The question: which of 13 crystals of space group Immm has a density of 7.010 g/cm³, within 0.200 g/cm³? We calculate the density with PBE+D3(BJ) in VASP 6.6.1, one candidate at a time.

The table below gives the mean atomic mass of each candidate, which is known beforehand.

```json
[
  {"candidate": "YF3", "mean atomic mass (u)": 36.48},
  {"candidate": "RuCl2O", "mean atomic mass (u)": 46.99},
  {"candidate": "CoP4", "mean atomic mass (u)": 36.57},
  {"candidate": "PdAsSe", "mean atomic mass (u)": 86.77},
  {"candidate": "Rb2CdI3Cl", "mean atomic mass (u)": 99.93},
  {"candidate": "Sb2Te3", "mean atomic mass (u)": 125.26},
  {"candidate": "Ag5I2F3", "mean atomic mass (u)": 85.01},
  {"candidate": "IrP4", "mean atomic mass (u)": 63.22},
  {"candidate": "Rb2CdICl3", "mean atomic mass (u)": 73.80},
  {"candidate": "TaGaF5", "mean atomic mass (u)": 49.38},
  {"candidate": "TaInF5", "mean atomic mass (u)": 55.82},
  {"candidate": "In3Sb2N", "mean atomic mass (u)": 100.33},
  {"candidate": "Bi2Se3", "mean atomic mass (u)": 130.97}
]
```

We can use a trend from earlier results. For crystals of space group Immm, the density is mostly higher where the mean atomic mass is higher. Starting with PdAsSe, we get 8.043 g/cm³. Above the target, so we choose IrP4, whose mean atomic mass of 63.22 u is lower, and obtain 7.069 g/cm³. That is within the tolerance, so the search is over.